Using PBEsol in SIESTA 5.4.2, we search for the strain along the line at right angles to a shortest lattice vector under uniaxial stress at which the band gap of ZrHf2Ti2S10 (single layer) equals 0.469 eV, give or take 0.004 eV. Since calculations could be done at -1, -0.5, 0, +0.5 and +1 % only, the question must be answered among these values.

We begin at 0 % and obtain 0.507 eV. Too high so far. Since one run alone does not show which way to go, a second one follows at -0.5 %, yielding 0.471 eV. This is within the tolerance, so the search ends here.